Search among crystals that contain sulfur for a crystal with a prescribed density

It was to be determined which of 11 crystals that contain sulfur has a density of 5.740 g/cm³ within 0.060 g/cm³. Candidates were calculated one after the other using LAMMPS 22 Jul 2025 at the Stillinger-Weber level. The mean atomic mass was available for every candidate in advance and is tabulated below.

| candidate | mean atomic mass (u) |
|---|---|
| Zn4TeSe2S (P1) | 72.39 |
| Cd4Te3S (Pmm2) | 108.06 |
| Zn3CdTe2S2 (Amm2) | 78.48 |
| Zn3CdSe2S2 (P3m1) | 66.33 |
| Cd3HgTe3S (Cm) | 119.08 |
| Zn3HgS4 (P6_3mc) | 65.62 |
| Cd8Te3Se4S (R3m) | 101.88 |
| Zn2HgTe2S (P3m1) | 103.10 |
| Cd8Se5S3 (R3m) | 86.89 |
| Cd4TeSeS2 (Pm) | 90.04 |
| ZnCd3S4 (P-4m2) | 66.36 |

Among crystals that contain sulfur, a higher mean atomic mass has mostly been found together with a higher density in earlier results. The choice of the next candidate is guided by this.

The first candidate was Zn4TeSe2S, for which a density of 5.101 g/cm³ was obtained. A result below the target was obtained, so Cd4TeSeS2 was selected, having a higher mean atomic mass of 90.04 u. The calculation gave 5.408 g/cm³. A linear estimate from the last two results placed the target at a mean atomic mass of about 109.13 u. The nearest candidate left was Cd4Te3S (108.06 u), which gave 5.705 g/cm³. This crystal is therefore the one that was sought, and the search is ended.